The target is a density of states near the Fermi level of 0.308 states/eV per atom, within 0.030 states/eV per atom, and the candidates are 15 films that contain boron. Calculations with PBE in GPAW are run for one of them at a time.

For each candidate the mean nearest-neighbour distance is known from earlier calculations, and the values are as follows.

```
candidate        crystal structure                     film  mean nearest-neighbour distance (Å)
LaB12(001)                   Fm-3m                    3.8 Å                                1.737
V3Cr2B10(11-20)                  –   8 Å, Cr at the surface                                1.897
MnBe3B2(111)                     –  11 Å, Mn at the surface                                1.987
NiB(001)                      Cmcm                    8.9 Å                                1.938
ScBN2(100)                    C2/m                   10.1 Å                                1.647
TaB(001)                 rock salt                   18.4 Å                                2.274
LiBC5(010)                    Amm2                    3.8 Å                                1.455
FeCoB2(100)                 Pmn2_1                    7.5 Å                                1.939
VB(001)                       Cmcm                    5.9 Å                                1.965
CrFeBP(100)                 Pmn2_1                    3.4 Å                                2.056
ZrNbSiB(11-20)                 R3m                    6.8 Å                                2.312
NbMnB2(010)                   Amm2                    9.6 Å                                2.004
Sc2BC2(110)                 I4/mmm                    9.4 Å                                1.775
V2Cr3B5(001)                     –    7 Å, V at the surface                                1.953
Ir2B3(100)                    C2/m                   15.7 Å                                1.979
```

For films that contain boron, earlier results suggest that where the mean nearest-neighbour distance is larger, the density of states near the Fermi level is mostly higher as well. That points us toward the next candidate. For FeCoB2(100), the first candidate, the density of states near the Fermi level is 0.619 states/eV per atom. We are above the target, so we move to a smaller mean nearest-neighbour distance and take ScBN2(100) (1.647 Å). The result is 0.152 states/eV per atom. A straight line through the last two results puts the target at a mean nearest-neighbour distance of about 1.745 Å. Of the remaining candidates, LaB12(001) comes nearest (1.737 Å), and it gives 0.199 states/eV per atom. Too low. The next candidate, Sc2BC2(110), has a larger mean nearest-neighbour distance of 1.775 Å and gives 0.315 states/eV per atom. At 0.315 states/eV per atom, Sc2BC2(110) lies within the tolerance, so the search ends after four runs.